Sought here is the share of Ni replaced by Co that gives Ni3BrCl5 (Cm) a lattice parameter c of 7.023 Å within 0.003 Å. The values come from rev-vdW-DF2 in VASP. At settings other than 0, 33.3, 66.7 and 100 %, no runs can be done.

Starting at 66.7 % yields 7.078 Å. Since the value is too high and a single run cannot tell the direction, 0 % is tried next, giving 7.021 Å. This falls within the tolerance, so the search for 7.023 Å ends with two runs.